Finding the biaxial strain in the (10-10) plane that gives Ga2InAs3 (P3m1) a target maximum zone-centre phonon frequency without LO shift

Calculations with GFN1-xTB in tblite 0.8.0 are used to find out at which biaxial strain in the (10-10) plane the maximum zone-centre phonon frequency without LO shift of Ga2InAs3 (P3m1) equals 241.1 cm⁻¹, to within 0.8 cm⁻¹. Only the settings -0.8, 0, +0.8 and +1.6 % can be computed.

Starting at 0 %, the calculation returns 245.9 cm⁻¹. The value is too high. Since one run alone does not tell which direction lowers it, a second run follows at +0.8 %, giving 240.5 cm⁻¹. This result is within the tolerance, so the search ends here. From an interpolation between the calculated runs, the value of exactly 241.1 cm⁻¹ corresponds to about +0.711 %.